Which of 16 crystals that contain silicon has a band gap of 6.0 eV, within 0.2 eV? The band gap is calculated with PBE0 in VASP 6.6.1, one candidate at a time. The crystal structures were relaxed beforehand with PBEsol, a different method from the one used for the values here.

Each candidate's mean atomic mass is known from the start and appears in the following table.

| candidate | structure | mean atomic mass (u) |
|---|---|---|
| MnSiN2 | Pna2_1 | 27.8 |
| MgSiAs2 | I-42d | 50.6 |
| SiSn | Imm2 | 73.4 |
| Si3GeO8 | Pmmm | 23.7 |
| LiSi2N3 | Cmc2_1 | 17.5 |
| Si5Ge2Sn | Cm | 50.5 |
| SnSiO4 | Pmmm | 35.1 |
| ScGaSi2O7 | C2 | 25.7 |
| Si7Ge | Amm2 | 33.7 |
| TiSiO4 | F-43m | 23.3 |
| ZrSi4GeN8 | Pm | 27.7 |
| Si3Ge3N8 | R3 | 29.6 |
| TiSiO4 | I-4 | 23.3 |
| Si8GeSnC10 | Pm | 26.8 |
| Si2GeN4 | Pm | 26.4 |
| Zr3SiO8 | P-43m | 35.8 |

Earlier data on crystals that contain silicon show a tendency that helps here. Those with a higher mean atomic mass mostly have a smaller band gap, and the next candidate is chosen accordingly.

1. The first calculation, for MnSiN2, gives a band gap of 4.8 eV.
2. Since the result lies below the target, we turn to a crystal with a lower mean atomic mass. This is LiSi2N3, at 17.5 u, and it gives 7.3 eV.
3. Since the result lies above the target, we turn to a crystal with a higher mean atomic mass. This is Si2GeN4, at 26.4 u, and it gives 6.0 eV.

The search ends with this crystal, after three runs.